Our target is a volume per atom of 10.714 Å³ for HfTiMoN3 (Imm2), within 0.020 Å³. We vary the biaxial strain in the (001) plane and calculate each setting with PBE in VASP. We restrict the search to 0, +1, +2 and +3 %, since the setup allows runs at these settings only.

Our first run uses 0 % and returns 10.554 Å³. The current value is too low, and stretching a crystal usually gives it more volume. The next run therefore uses +1 % and returns 10.669 Å³.

The last step goes the right way but not far enough, so we continue to +3 %. It gives 10.900 Å³. Since the target falls between the values at +1 % and +3 %, the next run is at +2 %. It yields 10.785 Å³. The search ends without a match. Settings +1 % and +2 % are neighbours and enclose 10.714 Å³, yet both miss the tolerance. Of the two, +1 % gives the closer value, 10.669 Å³, and a linear estimate places the target near +1.4 %.